# Screening single layers by their ionisation energy

This section shows how to search a set of 10 single layers for an ionisation energy of 5.70 eV, within 0.08 eV. The ionisation energy of each candidate is calculated in turn with PBEsol+D3(BJ) in PySCF. It should be mentioned that the crystal structures were taken from an earlier relaxation with PBE+D3(BJ). Earlier calculations have already given the band gap of every candidate. These values are collected in the following table.

```
candidate,band gap (eV)
BiSbTe3,0.759
BiSb3Te4Se2,0.681
Al2SeS,1.930
GaSe,1.927
GeSnSe2S2,0.221
Bi2Se3,0.866
CdHgBr4,2.185
Bi4BrCl3O4,2.465
SnSeS,0.874
InSe,1.560
```

To choose among the candidates, we can draw on earlier results for single layers. In these, crystals with a larger band gap mostly have a higher ionisation energy.

A first calculation is made for Bi4BrCl3O4. The result is 7.57 eV. The result exceeds the target. Following the rule of thumb, we move to a smaller band gap and calculate BiSb3Te4Se2, whose band gap is 0.681 eV. The result is 5.05 eV. If we draw a straight line through the last two results, we expect the target near a band gap of 1.141 eV. The closest remaining crystal is SnSeS (0.874 eV), which yields 6.19 eV. The last two results define a straight line, which reaches the target at a band gap of approximately 0.791 eV. The remaining candidate nearest to this is BiSbTe3, with 0.759 eV, and it gives 5.11 eV. This is too low, so we next choose a crystal with a larger band gap: Bi2Se3, whose band gap is 0.866 eV. It gives 5.92 eV. After five runs, the search can be brought to a close. The results so far, read together with the guiding rule, place the band gap of the wanted crystal between 0.759 eV and 0.866 eV. None of the candidates not yet tried lies in this interval. The nearest value obtained was that of Bi2Se3, at 5.92 eV.